The goal is a formation energy of -1.705 eV/atom, with a tolerance of 0.100 eV/atom. We go through 12 crystals of space group I-4m2 one at a time and calculate the formation energy with MACE-MPA-0 in MACE. From earlier calculations, the volume per atom of every candidate is already known:

| candidate | volume per atom (Å³) |
|---|---|
| InGeBiSe4 | 26.73 |
| Mg3Te2Se | 31.68 |
| AlB2N3 | 7.37 |
| YTi2TaO8 | 12.74 |
| TiNbSiGeO8 | 10.86 |
| Mg2Cd3O5 | 14.93 |
| TiSiO4 | 10.33 |
| Mg3Te2S | 30.46 |
| SmGa3Cu | 18.37 |
| TaAl2Cu | 15.30 |
| Mg2HgTe2Se | 32.92 |
| ZrSeO | 20.96 |

The choice follows a trend in earlier results for crystals of space group I-4m2: where the volume per atom is larger, the formation energy is mostly higher as well. The first candidate is TiNbSiGeO8, with a formation energy of -2.542 eV/atom. This is too low, so the next candidate has a larger volume per atom: SmGa3Cu, at 18.37 Å³. It gives -0.503 eV/atom. Joining the last two results by a straight line gives a volume per atom of roughly 13.94 Å³. We take Mg2Cd3O5 (14.93 Å³), the nearest candidate left, and obtain -1.764 eV/atom. The search therefore ends with this crystal as the one sought.